Tuning the band gap of CdCl2 (R-3m) by biaxial strain in the (0001) plane

Calculations with revPBE+D3(BJ) in CP2K 2026.2 serve to establish the biaxial strain in the (0001) plane at which CdCl2 (R-3m) attains a band gap of 3.46 eV, within 0.01 eV. The available runs are restricted to the settings 0, +1, +2 and +3 %.

The first run, at +2 %, gives 3.30 eV. As the value is too low and its dependence on the setting is not yet known, the next run is placed at 0 %. It gives 3.46 eV. The value is within the tolerance of the target, so the search stops here, after two runs in total.